Using PET-OMat-S in UPET, we calculate the volume per atom of AlCuTe2 (I-42d) at several settings of the strain along [001] under uniaxial stress, looking for the one that gives 27.933 Å³ within 0.007 Å³. Runs are available at -2.25, -1.5, -0.75 and 0 % and at no other settings.

Our starting point is 0 %, which gives 27.977 Å³. Our current value is too high. Because stretching a crystal usually gives it more volume, the next run uses -1.5 %, and the result is 27.881 Å³. From a linear estimate through the last two runs we get about -0.69 %, so we run at the nearest available setting, -0.75 %. It gives 27.936 Å³. That result is close enough to 27.933 Å³, and we can stop.

For reference, here are all the runs from this section, in the order they were carried out.

```
strain (%)  volume per atom (Å³)
0                         27.977
-1.5                      27.881
-0.75                     27.936
```